**Finding the wanted band gap among crystals of space group I4/mcm**

This exercise looks for a band gap of 2.29 eV, within 0.20 eV, among 8 crystals of space group I4/mcm. Candidates are run one after the other with rSCAN in GPAW. The crystal structures were relaxed with PBEsol before these calculations.

Each candidate's mean atomic mass is already available. The table lists it.

```
candidate,mean atomic mass (u)
BaZrO3,55
InTlSe2,119
CsInSe2,101
SrHfO3,63
GaPt3,164
SrZrO3,45
AlTlF4,51
SrTiO3,37
```

Among crystals of space group I4/mcm, a higher mean atomic mass has mostly gone with a smaller band gap in earlier results. The search uses this to choose candidates.

The search begins with AlTlF4, which gives 4.60 eV.

The value is too high. CsInSe2, with a higher mean atomic mass of 101 u, comes next and gives 2.22 eV.

The target is met by CsInSe2, with 2.22 eV. This took two runs.